### Candidates with a given density of states near the Fermi level from crystals that contain ruthenium

For 10 crystals that contain ruthenium, the question is which one has a density of states near the Fermi level of 0.45 states/eV per atom, give or take 0.03 states/eV per atom. The density of states near the Fermi level of each candidate is calculated in turn with PBEsol in VASP.

The table below lists the mean nearest-neighbour distance of each candidate, taken from earlier calculations.

```
candidate  structure  mean nearest-neighbour distance (Å)
FeRuBi2O6     P4/mmm                               2.1019
AgRu       CsCl type                               2.6863
CoNiRu2         R-3m                               2.5417
NiIrRu2         P2/m                               2.6193
CuRu       CsCl type                               2.5253
IrRuO4          Cmmm                               1.9464
Co5Ru3          P3m1                               2.4600
Ba2SrRuO6        R-3                               2.1154
Ir3Ru3W2       P-6m2                               2.6873
AlRu            R-3m                               2.5607
```

Among crystals that contain ruthenium, a larger mean nearest-neighbour distance has mostly gone with a higher density of states near the Fermi level in earlier results, and the search uses this as a guide.

For Co5Ru3, the first candidate, the result is 1.01 states/eV per atom.

That is too high, so a crystal with a smaller mean nearest-neighbour distance comes next: FeRuBi2O6, with 2.1019 Å. It gives 0.45 states/eV per atom.

That makes it the crystal sought, and the search stops after two runs.